The aim is to find the biaxial strain in its plane giving ZrAsBr (single layer) a mean nearest-neighbour distance of 2.723 Å, accurate to 0.001 Å. Each run is a PBE calculation in Quantum ESPRESSO. The set of possible runs is fixed: 0, +1, +2 and +4 %.

We start at +4 %, which gives 2.738 Å. The current value is too high. It is known that stretching a crystal usually moves its atoms apart, so +2 % is the sensible next step. The run at +2 % gives 2.723 Å. That is within the tolerance, and the search is complete.